**Selecting from films that contain tellurium by electron affinity**

Which of 8 films that contain tellurium reaches an electron affinity of 3.847 eV, within 0.040 eV? To answer this, the electron affinity is computed with PBE in PySCF 2.15.1 for one candidate at a time. The structures used here were relaxed beforehand with PBEsol, a separate method from the one used for the properties.

For each candidate, the band gap is known from previous calculations. The values are as follows.

```
candidate        crystal structure                     film  band gap (eV)
LaSbTe(100)                      –   9 Å, Te at the surface            0.2
GeTe(11-20)                    R3m                   10.4 Å            0.5
CdHg2Te2S(010)                   –   14 Å, S at the surface            0.3
GeSnTeSe(11-20)                R3m                    4.2 Å            0.8
Sb4Te3Se3(110)                 P-1                   14.0 Å            0.4
Pb2TeS(11-20)                 R-3m                    8.7 Å            1.1
HgTe(110)              zinc blende                    6.9 Å            0.9
Zn3TeSe2(10-10)                  –  10 Å, Te at the surface            1.2
```

In earlier results for films that contain tellurium, crystals whose band gap is larger mostly have an electron affinity that is smaller, which serves as a guide for the selection.

1. Beginning with GeTe(11-20), the workflow obtains an electron affinity of 4.131 eV.
2. Since the result lies above the target, a crystal with a larger band gap is taken next: GeSnTeSe(11-20), at 0.8 eV, which gives 3.825 eV.

Since the result lies within the tolerance around the target of 3.847 eV, this crystal is the one sought, and the search is complete.